Among 15 crystals of three elements, we want one whose band gap is 3.558 eV, within 0.300 eV. The band gap is calculated for each candidate in turn, with GLLB-SC in GPAW. Before these calculations, the structures were relaxed with a different method, r2SCAN.

For reference, the known values of mean atomic mass are:

\begin{tabular}{lr}
\hline
candidate & mean atomic mass (u) \\
\hline
ZrHfO4 (I-4m2) & 55.62 \\
BaCN2 (R-3m) & 44.34 \\
Zn4SeS3 (Pmm2) & 54.58 \\
MgCdSe2 (P-6m2) & 73.66 \\
Cd4HgSe5 (P3m1) & 104.51 \\
TlBiSe2 (R-3m) & 142.83 \\
SrClF (P4/nmm) & 47.36 \\
Zn2BeF6 (C222) & 28.20 \\
Al2BN3 (P6\_3mc) & 17.80 \\
Ge4Te3Se (C2/m) & 94.04 \\
Cs2PtCl6 (Fm-3m) & 74.84 \\
CuRhO2 (R-3m) & 49.61 \\
HfSnO4 (P4/mmm) & 60.20 \\
ZrHf3O8 (P-4m2) & 62.89 \\
Pb8Se5S3 (Pmm2) & 134.29 \\
\hline
\end{tabular}

Earlier work on crystals of three elements gives a useful rule of thumb: higher mean atomic mass, mostly smaller band gap. That is what steers the next pick.

Our first run is on Pb8Se5S3, which gives 0.976 eV. We fell short, so the next pick has a lower mean atomic mass. That is Ge4Te3Se, with 94.04 u, giving 0.675 eV. The result for Ge4Te3Se goes the opposite way from what the rule of thumb suggests. Clearly more than mean atomic mass is at play here. We keep going. Since the value is too low, we try ZrHf3O8, which has a lower mean atomic mass of 62.89 u. Result: 7.557 eV. From the last two runs, a linear estimate suggests a mean atomic mass near 80.99 u. Cs2PtCl6 is closest among the rest at 74.84 u, and it comes out at 3.560 eV. This crystal fits the requirement, which wraps up the search after four runs.